## Searching among crystals of space group Cmmm that contain tellurium for a chosen formation energy

Task: among 12 crystals of space group Cmmm that contain tellurium, locate one whose formation energy lies within 0.04 eV/atom of -0.24 eV/atom. Each candidate gets its own PBEsol calculation in VASP. The table below gives the mean atomic mass, known in advance, for each candidate.

```
candidate,mean atomic mass (u)
NbVTe4,109.04
ZnCd3Te4,114.13
MoTeO4,47.92
Pb3Te2S,151.48
Ga4TeSeO4,54.95
TaCrTe4,123.89
CdSn2Pb3Te6,144.75
MoTe2O9,41.26
Fe4TeSeO12,34.55
Ga2Tl2Te3Se,126.25
Sn4TeSe3,104.92
SnTeO4,51.72
```

Within crystals of space group Cmmm that contain tellurium, earlier results show that a higher mean atomic mass mostly means a higher formation energy. The search relies on this rule for these crystals only.

1. Starting candidate TaCrTe4. Result: -0.08 eV/atom.
2. Above target, so a lower mean atomic mass is next: NbVTe4 (109.04 u) gives -0.23 eV/atom.

This is the crystal we want, and the search ends.